# Determination of the share of Zr replaced by Hf required for a given lattice parameter a of ZrO2 (P4_2/nmc)

The target is a lattice parameter a of 3.617 Å for ZrO2 (P4_2/nmc), with a tolerance of 0.001 Å. The share of Zr replaced by Hf is varied between runs, each calculated with PBE in Quantum ESPRESSO. At settings other than 0, 25, 50 and 75 %, no runs could be done.

The calculation at 50 % serves as a starting point and gives 3.612 Å. As the value is too low and its dependence on the setting is not yet known, a second calculation is performed at 25 %. It yields 3.617 Å. This result is close enough to the target of 3.617 Å, so the search stops here, after two runs in total.